## Matching a wanted mean nearest-neighbour distance within crystals of space group P-43m

There are 12 candidates, all crystals of space group P-43m. The goal is a mean nearest-neighbour distance of 1.7065 Å, with a tolerance of 0.0400 Å. Calculations use rSCAN in VASP, one crystal at a time. Below, each candidate appears with its known mean atomic mass.

| candidate | mean atomic mass (u) |
|---|---|
| Na2Cd3Te4 | 99.29 |
| LiGaF4 | 25.44 |
| Ga4SbAs3 | 78.18 |
| In4SbAs3 | 100.73 |
| InB3P4 | 33.89 |
| ScIn3N4 | 55.68 |
| GaB3P4 | 28.26 |
| In3BN4 | 51.41 |
| ScB3N4 | 16.68 |
| Ga3AlAs4 | 66.98 |
| Ta4Fe4BiSb3 | 126.79 |
| Al4SbAs3 | 56.81 |

The choice is guided by earlier results for crystals of space group P-43m. There, a higher mean atomic mass usually means a larger mean nearest-neighbour distance.

Candidate one is In4SbAs3. Result: 2.6826 Å. The result exceeds the target. So the search moves to a lower mean atomic mass, picking ScB3N4 (16.68 u). The result is 1.6919 Å. This crystal fits the requirement. No further candidates are needed.